### Dependence of the volume per atom of SiO2 (C222_1) on biaxial strain in the (001) plane

Calculations with PBE in GPAW 26.7.0 were used to establish at which biaxial strain in the (001) plane the volume per atom of SiO2 (C222_1) comes to 16.3 Å³, with a tolerance of 0.1 Å³. The runs are restricted to the settings -2, -1, 0, +1 and +2 %.

The first run, at 0 %, gave 15.7 Å³. It is known that stretching a crystal usually gives it more volume. Because the current value is too low, +2 % was chosen next, and it yielded 16.3 Å³. The target of 16.3 Å³ is thereby met within the tolerance, and the search was stopped.